**Biaxial strain in the (001) plane needed for a target mean nearest-neighbour distance of TaAlO4 (I-4m2)**

Aim: find the biaxial strain in the (001) plane at which the mean nearest-neighbour distance of TaAlO4 (I-4m2) reaches 1.951 Å, within 0.002 Å. Calculations with PBE in CP2K 2026.2 answer this. The choice of setting is limited to -3, -2, -1 and 0 %.

Run 1 is at -1 %. It gives 1.942 Å.
Result so far: too low. From physics, stretching a crystal usually moves its atoms apart. The search therefore continues with 0 %, which gives 1.951 Å.
The result is close enough to the target. No further run is needed.